**MgZnO2 (P3m1): adjusting pressure to reach a set lattice parameter c**

This search aimed to find the pressure that brings the lattice parameter c of MgZnO2 (P3m1) to 5.0824 Å, within 0.0100 Å. All runs used PBE in SIESTA. Runs were only possible at 0, 2.5, 5 and 10 GPa.

At 0 GPa, the first calculation gave 5.1806 Å.

Because pressure usually shortens the lattice parameters and the last result was too high, the next setting followed directly: 2.5 GPa. Its run gave 5.1343 Å.

Following a straight line through the last two points, the target should be reached near 5.3 GPa. We used 5 GPa, the nearest available setting, and obtained 5.0760 Å.

That result met the target of 5.0824 Å, and no further runs were made.